Calculations with r2SCAN in GPAW were used to find the thickness of a film with (010) faces at which CsGeBr2Cl (Cm) has a band gap of 2.6 eV, within 0.1 eV. Runs can be performed at 4, 8, 12 and 16 Å, and at no other setting.

At 4 Å, the first calculation gave 3.9 eV. Starting at the limit of the range, the first run gave too high a value. The remaining settings all lie on one side of it. Of these, 12 Å comes next. Its run gives 3.0 eV. A further step in the same direction, to 16 Å, gave 2.6 eV. This lies within the tolerance of the target value. No further runs are needed.

A complete record of the runs, in the order in which they were made, is given in the table below.

```
thickness (Å)  band gap (eV)
4                        3.9
12                       3.0
16                       2.6
```